Pressure required for a given lattice parameter c of K3NaS2O8 (P-3m1)

This entry determines the pressure at which the lattice parameter c of K3NaS2O8 (P-3m1) reaches 7.041 Å, within 0.020 Å, using PET-MAD-S 1.6 calculations in UPET 0.3.1. Of all possible settings, only 0, 2.5, 5, 7.5 and 10 GPa are covered by calculations.

Starting at 0 GPa yields 7.273 Å. The value so far is too high. Since pressure usually shortens the lattice parameters, the next setting is 2.5 GPa, on the side this points to. It gives 7.139 Å. A straight line through the last two runs reaches the target at about 4.3 GPa. The nearest available setting is 5 GPa, which gives 7.043 Å. With that, the result lies within the tolerance, and the search stops after three runs.